For ZnSnO3 (C2/m), the strain along [001] under uniaxial stress is varied until the mean nearest-neighbour distance equals 1.991 Å within 0.001 Å. Each run is a PBE calculation in VASP. Calculations can be carried out for 0, +1.5, +3 and +4.5 % only, and at no other setting.

Starting at 0 %, the calculation gives 1.988 Å. Stretching a crystal usually moves its atoms apart. With the value too low, this points to +3 % as the next setting. Result: 1.995 Å. Drawing a straight line through the last two points puts the target near +1.3 %. The run at +1.5 %, the closest available setting, gives 1.991 Å. The target of 1.991 Å is met within tolerance, and the search stops here.

The following table records each run described above, in the order performed.

```
strain (%)	mean nearest-neighbour distance (Å)
0	1.988
3	1.995
1.5	1.991
```